Goal: find, among 12 crystals of space group I4mm, a crystal whose formation energy is within 0.09 eV/atom of -1.96 eV/atom. The formation energy of each candidate is calculated separately with PBEsol in VASP. The table below lists the mean nearest-neighbour distance of every candidate, taken from earlier calculations.

| candidate | mean nearest-neighbour distance (Å) |
|---|---|
| ZrMoSe5 | 2.40 |
| KCeIrO4 | 2.09 |
| ZrMoO5 | 1.86 |
| InCuAg | 2.73 |
| AlFe3Co2Ni2 | 2.42 |
| Ba4BiPSe | 3.10 |
| ZrMoS5 | 2.28 |
| Zr3HfSi4Se4 | 2.66 |
| Ca3HfCrO7 | 2.04 |
| SmNiPtSi2 | 2.48 |
| Ba2Ca2BiAsS | 2.95 |
| SrMnInO4 | 2.02 |

The search draws on a trend seen earlier for crystals of space group I4mm: a larger mean nearest-neighbour distance mostly comes with a higher formation energy. First, InCuAg is calculated. Its formation energy is 0.03 eV/atom. To bring the value down, ZrMoO5 is chosen for its smaller mean nearest-neighbour distance of 1.86 Å. It yields -2.49 eV/atom. A linear estimate from the last two results points to a mean nearest-neighbour distance near 2.04 Å. The closest remaining candidate is Ca3HfCrO7, at 2.04 Å, with -2.90 eV/atom. The result for Ca3HfCrO7 departs from the expected trend, which shows that the mean nearest-neighbour distance is only a rough guide. The search proceeds. To bring the value up, AlFe3Co2Ni2 is chosen for its larger mean nearest-neighbour distance of 2.42 Å. It yields -0.14 eV/atom. A straight line through the last two results puts the target at a mean nearest-neighbour distance of about 2.17 Å. Of the remaining crystals, KCeIrO4 comes nearest (2.09 Å) and gives -1.93 eV/atom. This crystal meets the target of -1.96 eV/atom, and the search stops here.